Tuning the Fermi velocity of Zn2HgSn (F-43m) through the pressure

The aim is to find the pressure at which the Fermi velocity of Zn2HgSn (F-43m) equals 11.55 ×10⁵ m/s to within 0.02 ×10⁵ m/s. I use WC calculations carried out with FLEUR. Before these calculations, I relaxed the crystal structures with a different method, PBEsol. The settings available to me were 0, 1, 2, 3 and 4 GPa, and I have no results in between.

My first run, at 3 GPa, gives 11.66 ×10⁵ m/s. Since the result is too high and one run does not indicate the direction, I add a run at 1 GPa, which gives 11.40 ×10⁵ m/s. Following a straight line through the last two runs, the target should lie near 2.2 GPa. The nearest available setting, 2 GPa, gives 11.55 ×10⁵ m/s. This matches the target of 11.55 ×10⁵ m/s within the tolerance, so I stopped the search after three runs.

Below, the runs appear in the order of their execution.

```
pressure (GPa)  mean Fermi velocity (×10⁵ m/s)
3                                        11.66
1                                        11.40
2                                        11.55
```